Which crystal has a band gap of 2.047 eV, within 0.100 eV? There are 12 crystals of space group Cmmm to choose from. We calculate the band gap for one at a time, with HSE06@PBE in GPAW. The crystal structures were relaxed beforehand with PBEsol. The mean atomic mass is known in advance for each crystal. Here are the values.

```
candidate   mean atomic mass (u)
Mg3CdH8                     16.1
Rb2YTe2F                    89.0
AgSbF4                      50.9
TlBiI4                     153.5
CaZnF4                      30.2
TlBiCl4                     92.5
Cs2Pb2IBr5                 120.7
Mg2AlTlCl8                  47.0
NbSbO4                      46.4
TlBiBr4                    122.2
MgTa2O6                     53.6
SiGeSn2O8                   38.8
```

To choose, we look at earlier results for crystals of space group Cmmm. There, a smaller band gap mostly goes with a higher mean atomic mass. The search begins with TlBiI4, which gives 1.407 eV. The result lies below the target. So we turn to TlBiBr4, which has a lower mean atomic mass of 122.2 u. Its value is 1.838 eV. By a linear estimate, the target needs a mean atomic mass of about 107.0 u. The nearest crystal left is Cs2Pb2IBr5, with 120.7 u. Its value is 2.039 eV. This crystal is the one we were looking for.